A band gap of 3.851 eV, within 0.010 eV, is targeted for CdBr2 (R-3m) by varying the biaxial strain in the (0001) plane. All runs were made in GPAW with HSE06@PBE. All structures were relaxed with rev-vdW-DF2 before these calculations were carried out. It should be kept in mind that calculations are possible at -1.2, 0, +1.2 and +2.4 % and at no other settings.

The first run, at 0 %, gives 3.770 eV. Too low a value is obtained. To find the direction, a further run was made at +1.2 %, with a result of 3.682 eV. From a straight line through the two most recent results, the target should be met near -1.1 %. The run was made at -1.2 %, the nearest possible setting, giving 3.848 eV. With this, the tolerance is satisfied and the search was stopped.